To find the strain along [001] under uniaxial stress at which Bi2SeO2 (I4/mmm) attains a density of 9.08 g/cm³, within 0.01 g/cm³, we performed a series of PBE+D3(BJ) calculations with CP2K. Since runs are possible only at 0, +1.5, +3 and +4.5 %, the answer is restricted to these values.

At 0 %, the initial run gives 9.35 g/cm³. It is known that stretching a crystal usually lowers its density. As the current result was too high, this pointed to +3 % as the next setting, and the run there gave 9.18 g/cm³. Drawing a straight line through the last two points suggests that the target is reached at roughly +4.8 %. At the nearest available setting, +4.5 %, the calculation yields 9.09 g/cm³. The result is thus within the tolerance, and the search concluded after three runs in total.